# Picking, from crystals of space group Amm2, a crystal with a chosen mean nearest-neighbour distance

Problem: which of 15 crystals of space group Amm2 has a mean nearest-neighbour distance of 1.909 Å, within 0.030 Å? The mean nearest-neighbour distance is calculated for one candidate at a time with r2SCAN in VASP.

We start from the mean atomic mass, which is known for all candidates:

```
candidate	mean atomic mass (u)
ZnCd3Te3Se	108.0
TaRuW	155.3
WMo	139.9
AlB3N4	14.4
AlIn3Sb3P	96.0
In3BSb2As2	93.6
Nb6B3C	60.2
ZrNbGe2O6	42.5
Cu6SbAsSe8	75.6
TaAlRu	103.0
ZnCd3TeSe3	95.9
NbW	138.4
Na2PdBr3Cl	61.1
Ca2NbBiO6	47.8
MgZnCd2O4	47.3
```

Since earlier results for crystals of space group Amm2 show that a higher mean atomic mass mostly comes with a larger mean nearest-neighbour distance, the mean atomic mass serves as a guide. The first candidate is AlB3N4, whose mean nearest-neighbour distance comes out as 1.601 Å. As the value falls short of the target, the next candidate should have a higher mean atomic mass. This is Ca2NbBiO6, at 47.8 u, which gives 2.004 Å. Next, a linear estimate gives a mean atomic mass of about 39.9 u, and ZrNbGe2O6, with 42.5 u, is the closest candidate left. It gives 1.925 Å. With this crystal the search ends after three runs.